Which biaxial strain in the (001) plane gives Pb2SeS (P4/nmm) the volume per atom we want

So for Pb2SeS (P4/nmm), we're looking for the biaxial strain in the (001) plane where the volume per atom comes out at 25.75 Å³, within 0.05 Å³. The runs are LDA, done in CP2K 2026.2. The choices are -1, -0.5, 0, +0.5 and +1 %. Those are the only settings we can run.

Let's begin at −0.5 %. We get 25.51 Å³. So far the value is too low. We know that stretching a crystal usually gives it more volume. So the next setting is +0.5 %. It gives 26.00 Å³.

A linear estimate from the last two runs says about −0.01 %. Closest available is 0 %. It gives 25.76 Å³. This one is within the tolerance. So we are finished. It took three runs.